# Point defects in crystals that contain aluminium screened for a target substitution energy

The aim is to identify, among 11 point defects in crystals that contain aluminium, one with a substitution energy of 0.4 eV (within 0.1 eV), calculating candidates one after another with PBEsol in VASP 6.6.1.

From earlier calculations, the distance to the site's neighbours is already known for every candidate. These values are collected below.

```
candidate    crystal structure                                                              defect  mean distance to neighbours (Å)
Al2Pt             antifluorite                                          Ga-doped, cell of 24 atoms                           2.5682
Sc2AlInN4               I4/mmm                                           S-doped, cell of 32 atoms                           2.4094
AlBN2                     P3m1  Ge-doped, −1% biaxial strain in the (0001) plane, cell of 36 atoms                           1.9386
Al6Cu2Ru                 P-3m1                                          Mn-doped, cell of 36 atoms                           2.4939
YAl3                  P6_3/mmc                                          Si-doped, cell of 24 atoms                           2.9837
Mg2AlIn                   P2/m                                          Sn-doped, cell of 32 atoms                           3.1792
Al2Ga3As2P3                R3m                                          Zn-doped, cell of 30 atoms                           2.4072
AlInSbP                    R3m                                          As-doped, cell of 28 atoms                           2.5989
AlGa2P3                 P6_3mc                                          Se-doped, cell of 36 atoms                           2.5172
Al4CO4                  Cmc2_1                                           F-doped, cell of 36 atoms                           2.0144
AlGa3In4N8                P3m1                                          Pb-doped, cell of 48 atoms                           2.1940
```

In earlier results for point defects in crystals that contain aluminium, a larger distance to the site's neighbours usually came with a lower substitution energy. Candidates were selected with this in mind. For S-doped Sc2AlInN4, the first candidate, the result is 1.8 eV. As the value is above the target, As-doped AlInSbP is chosen next for its larger distance to the site's neighbours of 2.5989 Å, and it gives −0.1 eV. The linear estimate based on the last two results is a distance to the site's neighbours of about 2.5490 Å. Of the candidates not yet calculated, Ga-doped Al2Pt (2.5682 Å) lies nearest and yields 0.4 eV. Hence this crystal is the one being looked for, and no further candidates need to be examined.